This entry determines the pressure at which the Fermi velocity of Ni2CuSn (F-43m) reaches 6.424 ×10⁵ m/s, within 0.010 ×10⁵ m/s, using LDA calculations in CP2K. Of all possible settings, only 0, 1.5, 3, 4.5 and 6 GPa are covered by calculations.

The search begins at 0 GPa, with a result of 6.371 ×10⁵ m/s. Too low a value at the very first setting, which lies at one end of the range, leaves settings on one side only. Of these, 3 GPa is tried next and gives 6.476 ×10⁵ m/s. Drawing a straight line through the two latest results puts the target near 1.5 GPa. At 1.5 GPa, the nearest setting, the result is 6.424 ×10⁵ m/s. That result meets the target of 6.424 ×10⁵ m/s within the tolerance, so no further runs are needed.